### Finding the thickness of a film with (001) faces that gives BaSi (Cmcm) the wanted mean nearest-neighbour distance

For BaSi (Cmcm), we search for the thickness of a film with (001) faces that gives a mean nearest-neighbour distance of 2.853 Å, with a tolerance of 0.001 Å. The calculations use MACE-MPA-0 in MACE. Runs can only be done at the following settings: 6.2, 8.3, 10.4 and 12.5 Å.

At 8.3 Å, our first calculation gives 2.856 Å. Since the value is too high and one run gives no direction, we try 12.5 Å next, which gives 2.881 Å. The last step went the wrong way, so we try 6.2 Å, on the other side. That gives 2.853 Å. That is close enough to 2.853 Å, and the search ends after three runs.

All runs from this page are collected below, in the order in which they were done.

```
thickness (Å)  mean nearest-neighbour distance (Å)
8.3                                          2.856
12.5                                         2.881
6.2                                          2.853
```